The goal is to find, among 9 point defects in crystals that contain scandium, a crystal with a substitution energy of −0.80 eV. A deviation of 0.20 eV is accepted. The substitution energy of each candidate is computed separately with PBE in Quantum ESPRESSO.

For each candidate, the change in volume per atom is already available from earlier calculations. These values are collected in the following table.

| candidate | crystal structure | defect | change in volume (%) |
|---|---|---|---|
| ScAl2N3 | P-3m1 | O-doped, cell of 36 atoms | −0.17 |
| Sc2Al | P6_3/mmc | Ge-doped, cell of 36 atoms | −0.61 |
| ScPt3 | Cu3Au type | Zr-doped, cell of 32 atoms | 0.34 |
| Sc3GaN4 | Pmm2 | Cd-doped, cell of 32 atoms | 1.81 |
| ScHf3 | P6_3/mmc | Zr-doped, cell of 24 atoms | 0.04 |
| ScAg | CsCl type | Ti-doped, cell of 32 atoms | −0.84 |
| LiScSn | half-Heusler | Pb-doped, cell of 24 atoms | 4.71 |
| LiScS2 | R-3m | Sb-doped, cell of 28 atoms | 2.85 |
| Sc2Si2O7 | C2/m | Ga-doped, cell of 33 atoms | 2.55 |

The choice of candidates follows a trend seen in earlier results for point defects in crystals that contain scandium. In these, a larger change in volume per atom usually comes with a higher substitution energy.

The calculation for Zr-doped ScHf3 comes first. It yields −0.01 eV.

Too high, so we move to a smaller change in volume per atom. The candidate is Ge-doped Sc2Al, at −0.61 %. The calculation yields −0.75 eV.

This is the crystal that was looked for. No further candidates need to be checked.